The question for this part of the work was which of 14 crystals that contain nitrogen reaches a minimum direct gap of 4.0 eV, within 0.1 eV. We answered it with HSE06 calculations in VASP, one candidate after another. Before these calculations, the crystal structures had been relaxed with r2SCAN.

The mean atomic mass of every candidate is already known and is listed in the table below.

| candidate | structure | mean atomic mass (u) |
|---|---|---|
| Si3Ge3N8 | P31c | 29.59 |
| Si2PN3 | P2_1 | 21.53 |
| BeGeN2 | I-42d | 27.41 |
| Sc2Al3InN6 | P-3m1 | 30.81 |
| Al3InN4 | Cm | 31.47 |
| YScIn2N4 | Cm | 52.44 |
| Ge2SiN4 | P2_1/m | 32.77 |
| GaIn3N4 | R-3m | 58.78 |
| Y2AlN3 | Immm | 41.14 |
| YSc2AlN4 | Pmmm | 32.73 |
| YGaInN3 | Imm2 | 52.58 |
| Sc3Al2GaN6 | Amm2 | 28.55 |
| YSc4In3N8 | Pm | 45.33 |
| HfGeN2O | I4mm | 59.03 |

Since earlier work on crystals that contain nitrogen found that a higher mean atomic mass usually accompanies a smaller minimum direct gap, the candidates were chosen with this in mind. For YGaInN3, the first candidate, the minimum direct gap turned out to be 1.8 eV. As that fell short of the target, Si3Ge3N8 followed, a crystal with a lower mean atomic mass (29.59 u), and it gave 5.3 eV. From a linear estimate based on the last two results we expected the target near a mean atomic mass of 38.13 u, so we took Y2AlN3, the closest remaining candidate at 41.14 u, and obtained 2.3 eV. Following a straight line through the previous two results, we looked for a mean atomic mass near 34.59 u. The best match left was Ge2SiN4, with 32.77 u, and it gave 4.6 eV. After four runs, the search closes without finding the crystal it was looking for. The rule behind the search, applied to the results so far, calls for a mean atomic mass between 32.77 u and 41.14 u, but no candidate that remains untried lies within those bounds. Of the crystals computed, Ge2SiN4 came closest, with 4.6 eV.